For AlIn3N4 (Cm), the biaxial strain in the (001) plane giving a volume per atom of 14.013 Å³ within 0.020 Å³ is located with PET-OMAD-S calculations in UPET 0.3.1. Calculations are available only at -1.5, -0.75, 0, +0.75 and +1.5 %.

Starting at +0.75 %, the result is 14.246 Å³. As stretching a crystal usually gives it more volume and the result so far is too high, the search moves to −0.75 %, giving 14.020 Å³. This meets the target within tolerance, which ends the search.